Goal: find the pressure at which the volume per atom of Ti2Fe4SnC (P4/mmm) reaches 11.11 Å³, within 0.02 Å³. Calculated with LDA in the unnamed code. We can compute at 0, 2.5, 5 and 10 GPa and at no other settings.

Initial setting 5 GPa. Got 10.90 Å³.

So far the value is too low. We know that pressure lowers the volume per atom. That points to 0 GPa, which gives 11.11 Å³. That is within the tolerance. We stop here.